The task is to find, among 10 crystals that contain aluminium, a crystal with a volume per atom of 11.6 Å³ within 0.7 Å³. We use PBE in VASP and treat the candidates one by one.

For every candidate the mean atomic mass is already known. The table gives it.

| candidate | mean atomic mass (u) |
|---|---|
| YScAl2O6 (P-3m1) | 28.38 |
| Al2Ni (P2_1/m) | 37.55 |
| Al2Si (CdI2 type) | 27.35 |
| ScAlN2 (I4_1/amd) | 24.99 |
| AlGaIn4As6 (Cm) | 83.79 |
| AlGa5Sb5N (Cm) | 83.20 |
| ScAlGaBN4 (Aem2) | 26.06 |
| Al2In3As5 (Cm) | 77.30 |
| Al3FeCo4 (P4/mmm) | 46.57 |
| AlIn4SbP4 (Cm) | 73.19 |

Among crystals that contain aluminium, a higher mean atomic mass mostly goes with a larger volume per atom, as earlier results show. The search uses this relation to choose its candidates.

A first calculation, for AlGa5Sb5N, returns 26.5 Å³.

We are above the target and move to Al2Ni, whose mean atomic mass of 37.55 u is lower. This gives 13.7 Å³.

A linear estimate from the last two results places the target near a mean atomic mass of 30.06 u. We take YScAl2O6, the closest of those left at 28.38 u, and obtain 11.3 Å³.

With this crystal the search reaches its goal. It takes three runs in all.